Which biaxial strain in the (0001) plane gives LaYO3 (P3m1) a static permittivity of 27.70, within 0.20? Runs with PBE in VASP are used to find it. Runs are available only at -1.2, 0, +1.2 and +2.4 %.

Run one is at -1.2 % and gives 23.08.
The starting setting was the most extreme one available. Its value fell short of the target. Settings on the far side do not exist, so the search moved the other way. With 0 %, the value is 24.25.
The last step went the right way but not far enough. The next run is at +1.2 %. It gives 25.74.
The last two runs, joined by a straight line, point to about +2.8 %. The next run is at +2.4 %, the nearest setting. It gives 27.65.
This is within the tolerance of the target, so the search stops.